Task: find the pressure at which the volume per atom of Ni2SbAs (P-6m2) reached 15.6 Å³, within 0.1 Å³. Calculations were run with PBE in GPAW 26.7.0. The runs were limited to 0, 2, 4 and 8 GPa. No other settings were possible.

The series began at 0 GPa, with a result of 16.1 Å³. Result too high. Because pressure lowers the volume per atom, the search moved to 4 GPa, which returned 15.6 Å³. This result was close enough to the target of 15.6 Å³, within the tolerance, and the search was finished.